SiSe2 (I-42d): finding the thickness of a film with (110) faces that gives the wanted band gap

Question: at which thickness of a film with (110) faces does the band gap of SiSe2 (I-42d) reach 1.864 eV, within 0.007 eV? Calculations with AM05 in Quantum ESPRESSO are used to find out. Before these calculations, all structures had been relaxed using PBE. We can set up runs at 6, 8, 10 and 12.1 Å and at no other setting.

Beginning with 12.1 Å, the value comes out at 1.974 eV. With the first run at the end of the range and the result too high, the search can only go one way. 8 Å comes next and gives 1.863 eV. This meets the target of 1.864 eV. Search ends.